### Finding the biaxial strain in the (010) plane that gives AlGa5N6 (Cm) a wanted band gap

At which biaxial strain in the (010) plane does the band gap of AlGa5N6 (Cm) reach 1.796 eV, within 0.020 eV? We answer this with PBEsol calculations in Quantum ESPRESSO. Only the settings 0, +0.8, +1.6 and +2.4 % are available for runs.

The search begins at 0 %, which gives 2.072 eV.

The first result, taken at an end of the range, was too high. That leaves settings on one side only, so we go on with +1.6 %, which yields 1.801 eV.

This meets the target within the tolerance, and the search ends.